# Searching films that contain zinc for a target electron affinity

Which of 11 films that contain zinc has an electron affinity of 4.12 eV, within 0.05 eV? The electron affinity is calculated for one candidate at a time. The calculations use r2SCAN in VASP 6.6.1. The structures came from an earlier relaxation. That relaxation used LDA.

Each candidate's band gap comes from an earlier calculation. The table gathers these values.

```
candidate         crystal structure                     film  band gap (eV)
MgZnO2(110)                  P4/mmm                   12.6 Å           2.01
MgZnSe2(11-20)                  R3m                    8.1 Å           2.96
MgZn2TeS2(010)                    –  12 Å, Te at the surface           1.70
Mg2ZnO3(100)                 P2_1/m                    5.1 Å           1.42
ZnTe(110)               zinc blende                   10.6 Å           2.04
LiZnSb(11-20)                P6_3mc                    8.7 Å           0.87
ZnCdPF(11-20)                 P-6m2                    8.1 Å           1.51
ZnCd2Hg3Te6(010)                 Cm                   20.2 Å           1.02
MgZn3CdS5(11-20)                R3m                    5.8 Å           3.11
MgZn2S3(010)                      –   12 Å, S at the surface           3.29
ZnS(10-10)                   P6_3mc                   10.8 Å           1.59
```

Among films that contain zinc, a larger band gap mostly goes with a smaller electron affinity. Earlier results show this. We use it to pick the next candidate.

The search begins with ZnS(10-10). The electron affinity is 3.71 eV. The value falls short. So the search moves to a smaller band gap. Next is ZnCd2Hg3Te6(010), with 1.02 eV. It yields 4.11 eV. This crystal meets the target of 4.12 eV. The search is complete.